For AlN (wurtzite), which share of Al replaced by Ga gives a lattice parameter c of 5.1660 Å? A result within 0.0090 Å counts. We find out with r2SCAN in the unnamed plane-wave code. The calculations can be done at 0, 25, 50, 87.5 and 100 %. No other settings are available.

Our first setting is 50 %. It gives 5.0925 Å. This is below the target. One point alone shows no direction, so we add a run at 0 %. It gives 4.9787 Å. A straight line through the last two points meets the target at roughly 82 %. So we try 87.5 % next. The result is 5.1614 Å. That falls within the tolerance. We are done after three runs.